This report tracks a search: we vary the biaxial strain in the (100) plane for BaCaTi2O6 (Pmm2) until its mean nearest-neighbour distance reaches 2.0094 Å within 0.0020 Å, calculating with PBEsol in the unnamed plane-wave code. At present the workflow accepts just the settings -2.4, -1.2, 0, +1.2 and +2.4 %.

Our first run uses 0 % and returns 2.0178 Å. Too high so far. To learn which way to go, we add a run at -2.4 %, which gives 2.0337 Å. By a linear estimate, the target lies at about +1.3 %. The run at +1.2 %, the nearest available setting, gives 2.0104 Å. This is within the tolerance, so the search ends.